### Tuning the band gap of MnSe (R-3m) by biaxial strain in the (0001) plane

The biaxial strain in the (0001) plane required for MnSe (R-3m) to have a band gap of 0.36 eV, within a tolerance of 0.02 eV, is found through a series of PBE calculations in GPAW. Runs can be carried out at -2, -1, 0, +1 and +2 %, and at no other setting.

A first calculation at -1 % yields 0.48 eV.

The value is above the target, but one result cannot show how the setting should change. A second run at +1 % gives 0.68 eV.

A linear estimate from the last two results places the target near -2.2 %. The closest setting available, -2 %, yields 0.37 eV.

This is within the tolerance, and the search ends after three runs.

The following table gives all runs in the order in which they were carried out.

| strain (%) | band gap (eV) |
|---|---|
| -1 | 0.48 |
| 1 | 0.68 |
| -2 | 0.37 |